The question is at which biaxial strain in the (001) plane the density of Fe2MoB4 (Immm) reaches 7.373 g/cm³, within 0.020 g/cm³. I answered it with MACE-MPA-0 calculations in MACE 0.3.16. Only the following settings are available for the runs: -2, -1, 0, +1 and +2 %.

At 0 % the result is 7.265 g/cm³.

The value so far is too low. Since stretching a crystal usually lowers its density, the next setting to try is −1 %, and that gives 7.364 g/cm³.

The result is within the tolerance around the target, which ends the search after two runs.